Out of 10 crystals of space group I4/mmm, which one has a Fermi velocity of 4.4 ×10⁵ m/s, within 0.4 ×10⁵ m/s? We calculate Fermi velocity one candidate at a time with LDA (VWN) in FLEUR. All structures had already been relaxed with PBEsol before these calculations.

What we do know up front is the mean atomic mass of every candidate:

| candidate | mean atomic mass (u) |
|---|---|
| TaAl3 | 65.5 |
| MoGe2 | 80.4 |
| AlHg3 | 157.2 |
| VRh2Sn | 93.9 |
| InHg3 | 179.1 |
| GaHg3 | 167.9 |
| VPt3 | 159.0 |
| NbPd3 | 103.0 |
| FeCo2Ni | 58.1 |
| Au3Pd | 174.3 |

So to pick the next candidate, we lean on what earlier results show for crystals of space group I4/mmm: those with a higher mean atomic mass mostly have a higher Fermi velocity.

The first candidate is InHg3, which gives 12.0 ×10⁵ m/s. The value being too high, the search turns to NbPd3, which has a lower mean atomic mass (103.0 u). Its calculated value is 4.6 ×10⁵ m/s. So this is the crystal we were looking for.